Calculations with PBEsol in Quantum ESPRESSO are used to find the biaxial strain in the (001) plane that brings the transverse speed of sound of C (diamond) to 12.263 km/s within 0.008 km/s. Calculations are available only at the following settings: -2.25, -1.5, -0.75 and 0 %.

At -2.25 %, the initial run gives 12.362 km/s. With the first run at the limit of the range giving too high a value, the remaining settings all lie on one side of it. Of these, -0.75 % is taken next. The result is 12.259 km/s.

This meets the tolerance, and the search is complete after two runs. An interpolation between the runs places the exact value of 12.263 km/s at approximately -0.808 %.